### Picking one of the crystals that contain lithium by its density

The task is to find, among 12 crystals that contain lithium, a crystal with a density of 4.5 g/cm³ give or take 0.2 g/cm³. We work through the candidates one by one, using PBE in VASP 6.6.1.

The following table gives the known mean atomic mass for every candidate.

```
candidate,mean atomic mass (u)
Li5VP2O9 (I4/mcm),17.2
LiMnO2 (Pmmn),23.5
NaLiBi2O6 (Cmmm),54.4
Li4GeO4 (Cmcm),18.3
Li2AgF3 (P6_3/mcm),29.8
Li4FeCo3O8 (R-3m),24.3
Li3SeS2 (P4/mmm),27.3
Sr2LiInSb2 (Pmn2_1),90.1
Li2Mg3As2Se (P4/mmm),39.5
NaLiTa2O6 (Cmmm),48.8
Li3Mn2Zn3 (P4mm),40.9
LiOsGe2O6 (Fm-3m),43.8
```

Earlier results show that, for crystals that contain lithium, the density is mostly higher where the mean atomic mass is higher. This is the rule we use to pick candidates.

The first candidate is Li4GeO4, and its density comes out at 3.1 g/cm³.

The value lies below the target, so we turn to Li2Mg3As2Se, whose mean atomic mass of 39.5 u is higher. It comes out at 3.5 g/cm³.

The result is below the target. We therefore move to a higher mean atomic mass and try NaLiBi2O6 (54.4 u), which gives 6.6 g/cm³.

Joining the last two results with a straight line points to a mean atomic mass of about 44.3 u. Among the remaining crystals, LiOsGe2O6 is closest with 43.8 u. It yields 6.3 g/cm³.

The result is above the target. We therefore move to a lower mean atomic mass and try Li3Mn2Zn3 (40.9 u), which gives 4.5 g/cm³.

This crystal matches the target of 4.5 g/cm³, so the search ends after five runs.